Screening crystals that contain carbon by maximum zone-centre phonon frequency without LO shift

Calculations with PBEsol in VASP 6.6.1 are run on 10 crystals that contain carbon, one after the other, until one has a maximum zone-centre phonon frequency without LO shift of 1409.36 cm⁻¹ within 30.00 cm⁻¹.

The following table gives the mean nearest-neighbour distance of every candidate. The values come from earlier calculations.

```
candidate          mean nearest-neighbour distance (Å)
ZrMoCN (P4/mmm)                                 2.2050
Li2CO3 (P6_3/mcm)                               1.5725
Si3C5 (P-43m)                                   1.7338
BeAl2C2 (P-3m1)                                 2.0219
ScNbC2 (R-3m)                                   2.2362
LiBC (P6_3/mmc)                                 1.8381
ZrSiC2 (Pmm2)                                   1.8350
SnC (P6_3mc)                                    2.1783
Si7C (P-4m2)                                    2.2114
KAlC2O6 (R-3)                                   1.4932
```

Earlier data on crystals that contain carbon show a trend. A larger mean nearest-neighbour distance mostly comes with a lower maximum zone-centre phonon frequency without LO shift.

The first candidate is SnC. Its maximum zone-centre phonon frequency without LO shift comes out at 646.23 cm⁻¹. This is too low. A crystal with a smaller mean nearest-neighbour distance is next: Li2CO3, with 1.5725 Å. It gives 1411.94 cm⁻¹. This crystal is the one that was looked for.